Which biaxial strain in the (001) plane gives YSe (rock salt) a maximum zone-centre phonon frequency without LO shift of 210.5 cm⁻¹, to within 2.0 cm⁻¹? Calculations with MACE-MPA-0 in MACE 0.3.16 are used to find out. Consider only -3, -2, -1 and 0 %, since runs at any other setting are not possible here.

At 0 %, the calculation yields 169.6 cm⁻¹. At the outermost setting the value is too low. The remaining candidates all lie on one side, and the next is -2 %. This run gives 194.9 cm⁻¹. Drawing a straight line through the last two results puts the target near -3.2 %. The closest setting available is -3 %. It gives 209.5 cm⁻¹. The value is accepted. In total, three runs were made.